This section searches 11 crystals that contain molybdenum for one with an elastic constant C33 of 409.5 GPa. A deviation of 20.0 GPa is allowed. Each candidate is calculated separately with r2SCAN in the unnamed code.

The table below lists the volume per atom of each candidate. These values come from earlier calculations.

```
candidate	volume per atom (Å³)
ZrMoN (P3m1)	14.1
Al2MoO6 (P4_2/mnm)	9.6
Mo2SiC (P-6m2)	12.5
Mo2SbP (P-6m2)	16.8
WMo2C3 (P-6m2)	10.4
TaVMoP3 (P3m1)	14.5
Ta2VMoC2 (P3m1)	12.7
W2MoC3 (P-6m2)	10.4
Al3Mo (I4/mmm)	14.9
TiCo6Mo (P-6m2)	11.1
NbMo2 (CdI2 type)	16.3
```

The choice of candidate follows earlier results. For crystals that contain molybdenum, the elastic constant C33 mostly falls as the volume per atom rises.

1. The first crystal to be calculated is NbMo2. It gives 318.1 GPa.
2. The value lies below the target. A crystal with a smaller volume per atom is therefore next. This is Al3Mo, at 14.9 Å³. The result is 278.8 GPa.
3. With Al3Mo, the search moved in the wrong direction. This goes against the rule of thumb. Other things besides the volume per atom must matter. The next step follows. Since the value is too low, the search moves to a smaller volume per atom. The next candidate is ZrMoN, with 14.1 Å³. It gives 411.6 GPa.

This crystal meets the target. No further candidates need to be checked.